For Ba2TaRuO6 (P4/mmm), we want to find the biaxial strain in the (001) plane at which the density comes to 7.76 g/cm³, within 0.02 g/cm³. We answer this with calculations using PBEsol in VASP 6.6.1. It helps to know from the start that runs are possible only at 0, +1.2, +2.4 and +3.6 % and at no setting in between.

As a starting point we choose 0 %, and the calculation gives 8.19 g/cm³. Let us use what we know from physics. The current value is too high, and stretching a crystal usually lowers its density. That points us toward +2.4 %, and the calculation gives 7.90 g/cm³. If we draw a straight line through the last two results, it meets the target at roughly +3.6 %. We take the closest available setting, +3.6 %, and get 7.76 g/cm³. We have reached 7.76 g/cm³ within the tolerance, and the search ends here.